To find the biaxial strain in its plane for which the band gap of LaBiS2O (single layer) is 0.84 eV (within 0.01 eV), I ran a series of PBEsol calculations in GPAW 26.7.0. The crystal structures had been relaxed with PBE before these calculations. Only 0, +1, +2 and +3 % can be used as settings.

Starting at 0 %, I obtain 0.82 eV. The value from the first run, taken at an end of the range, was too low. The settings left to try all lie on the same side of it. Of these, +1 % is next, with a result of 0.84 eV. This is within the tolerance of the target, so I stopped the search here.